For W3MoS8 (Imm2), the strain along [100] under uniaxial stress is sought at which the volume per atom equals 18.310 Å³ to within 0.020 Å³. Each run uses optB88-vdW in CP2K. The available settings are limited to -3, -2, -1 and 0 %.

The first run, at -1 %, gives 18.185 Å³.

Given that stretching a crystal usually gives it more volume and that the present value is too low, the next run uses 0 %. Its result is 18.297 Å³.

This meets the target of 18.310 Å³ within the tolerance, and no further runs are needed.